This section describes a search among 9 films with (11-20) faces for an ionisation energy of 4.2 eV, within a tolerance of 0.1 eV. Each candidate was calculated in turn with PBE+D3 as implemented in CP2K 2026.2. Before these calculations, the structures were relaxed with a different method, PBE.

Earlier calculations give the band gap of every candidate. These values are collected in the table below.

| candidate | crystal structure | film | band gap (eV) |
|---|---|---|---|
| CsGeBr3(11-20) | R3m | 12.0 Å | 2.3 |
| LiMgH3(11-20) | R3c | 5.0 Å | 3.1 |
| LiGaAsI(11-20) | R3m | 8.3 Å | 1.4 |
| ZnAlInO4(11-20) | R3m | 8.2 Å | 1.6 |
| Ga2In2AsP3(11-20) | R3m | 10.2 Å | 1.0 |
| AlGaInN3(11-20) | P3m1 | 6.6 Å | 1.1 |
| CaGa2P2(11-20) | P6_3/mmc | 3.9 Å | 0.7 |
| Zn6Cd2TeS7(11-20) | – | 8 Å, Te at the surface | 2.3 |
| GaInAs2(11-20) | R3m | 8.4 Å | 0.9 |

The choice is guided by earlier results for films with (11-20) faces: those with a larger band gap mostly also have a higher ionisation energy. Starting with CaGa2P2(11-20), we obtain an ionisation energy of 3.8 eV. The value lies below the target. A crystal with a larger band gap is therefore next: AlGaInN3(11-20), whose band gap is 1.1 eV. It gives 5.4 eV. A linear estimate from the last two results places the target near a band gap of 0.8 eV. The closest remaining candidate is GaInAs2(11-20), at 0.9 eV, which gives 5.0 eV. We ended the search at this point. Both the values obtained so far and the rule used to pick candidates indicate that the wanted crystal should have a band gap between 0.7 eV and 0.9 eV. No candidate left untried lies in this window. The nearest value came from CaGa2P2(11-20) (3.8 eV).